**Finding the biaxial strain in the (110) plane at which AlAs (zinc blende) has the wanted maximum zone-centre phonon frequency without LO shift**

The question for AlAs (zinc blende) is at which biaxial strain in the (110) plane its maximum zone-centre phonon frequency without LO shift reaches 380.5 cm⁻¹, within 1.0 cm⁻¹. We answer it with PBEsol calculations in VASP 6.6.1. Only the settings -4.5, -3, -1.5 and 0 % are available for runs.

A first run at 0 % yields 353.4 cm⁻¹. The first run already used the setting at the end of the range, and its value came out too low. Only settings on one side remain, so the next run used -1.5 %, which gave 364.0 cm⁻¹.

Drawing a straight line through the last two results puts the target at roughly -3.8 %. The next run was therefore at -4.5 %, the nearest available setting, and gives 380.2 cm⁻¹. That result falls inside the tolerance, and the search ends after three runs.